This section searches 13 crystals that contain palladium for a crystal with a volume per atom of 13.2 Å³, to within 0.4 Å³. Each candidate in turn is calculated in SevenNet 0.13.0 with SevenNet-0.

The following table gives the mean atomic mass, known already, for all candidates.

\begin{tabular}{lr}
\hline
candidate & mean atomic mass (u) \\
\hline
Ni3PdSi2Ge2 (Pm) & 60.49 \\
Co2PdSi6 (I4/mmm) & 43.64 \\
Pd3P (Pnma) & 87.56 \\
LuPd3 (Cu3Au type) & 123.56 \\
Sr3CaIn2Pd4 (P1) & 95.83 \\
LiMnPd2 (Heusler) & 68.68 \\
CuPd2Sn (Heusler) & 98.77 \\
Fe2Co3Pd3 (R-3m) & 75.97 \\
MnCo9PdPt (P3m1) & 73.90 \\
Mn3PdN (Pm-3m) & 57.05 \\
Cu3Ag6Pd3Sn4 (Cm) & 102.00 \\
NiPd2Sb4 (Cm) & 108.37 \\
AuPd2 (fluorite) & 136.60 \\
\hline
\end{tabular}

In the search that follows, one guide is the trend seen earlier for crystals that contain palladium: where the mean atomic mass is higher, the volume per atom is mostly larger as well.

For Pd3P, the first candidate, the calculation gives 14.9 Å³. With the last value too high, Fe2Co3Pd3 is taken next, as its mean atomic mass (75.97 u) is lower. The calculation yields 13.0 Å³. Since this falls within the tolerance, the search is complete and this crystal is the answer.